We want to find the pressure at which GeS (rock salt) has a density of 4.471 g/cm³, to within 0.020 g/cm³. The calculations are done with MS2 in GPAW 26.7.0. Each run must use one of the settings 0, 2.5, 5 and 7.5 GPa. Other settings are not available.

The starting point is 7.5 GPa, with a result of 4.890 g/cm³. Known from physics: pressure raises the density. With the current value too high, the search moves to 2.5 GPa and obtains 4.619 g/cm³. Drawing a straight line through the last two results, we expect the target near -0.2 GPa. The closest setting we can use is 0 GPa. It gives 4.466 g/cm³. Since this value is within the tolerance, we stop here, after three runs.

For reference, all runs are collected in the following table in the order they were carried out.

| pressure (GPa) | density (g/cm³) |
|---|---|
| 7.5 | 4.890 |
| 2.5 | 4.619 |
| 0 | 4.466 |